## Finding the strain along [010] under uniaxial stress that gives MgZn2O3 (Cm) a chosen transverse strain

For MgZn2O3 (Cm), the transverse strain should reach -0.7 %, within 0.1 %. The task is to find the strain along [010] under uniaxial stress at which this happens. Each run is a MACE-MPA-0 calculation in MACE. Results can be computed for -2, -1, +1 and +2 %, but not for any other setting.

I started at +1 %. This gives -0.4 %. So far the result is too high. Since a crystal that is stretched in one direction usually shrinks across it, the next setting should be +2 %. The run with +2 % gives -0.7 %. This result is within the tolerance of the target. The search ends here.